The task is to pick out, from 13 crystals of four elements, one with a mean nearest-neighbour distance of 2.24 Å within 0.03 Å. The candidates are calculated singly with MACE-MPA-0+D3(BJ) in MACE. Each candidate's mean atomic mass is known in advance, and the list is below.

| candidate | mean atomic mass (u) |
|---|---|
| ZrHfTi2O8 (I-4m2) | 41 |
| Y2TaNbO8 (C222) | 48 |
| MgZn2In2O6 (R3m) | 44 |
| Bi4PClO4 (C2/m) | 97 |
| Al3In3Sb5As (Pmm2) | 92 |
| Ba2YTaO6 (Fm-3m) | 64 |
| InCuSeS (Cc) | 72 |
| W3MoTe2Se6 (P3m1) | 115 |
| HfSi2SnO8 (I-4m2) | 40 |
| Y2TiPbO6 (R32) | 53 |
| ScAlInN3 (Imm2) | 38 |
| Sc2GaInO6 (P-6m2) | 37 |
| TiSi2SnO8 (C2) | 29 |

Among crystals of four elements, a higher mean atomic mass has mostly gone with a larger mean nearest-neighbour distance in earlier results, so that is our guide here.

The search opens with W3MoTe2Se6. Its mean nearest-neighbour distance is 2.57 Å. The value is too high, so we went for Al3In3Sb5As, which has a lower mean atomic mass of 92 u. It gives 2.66 Å. For Al3In3Sb5As the result moved away from the target, which shows that the mean atomic mass alone does not settle it. The search continues. To bring the value down to the target, we chose a crystal with a lower mean atomic mass, namely Y2TaNbO8 at 48 u. The result is 2.03 Å. A linear estimate from the last two results points to a mean atomic mass near 63 u. The nearest remaining candidate is Ba2YTaO6 (64 u), which gives 2.23 Å. That matches the target of 2.24 Å, so this crystal is our answer and the search is done.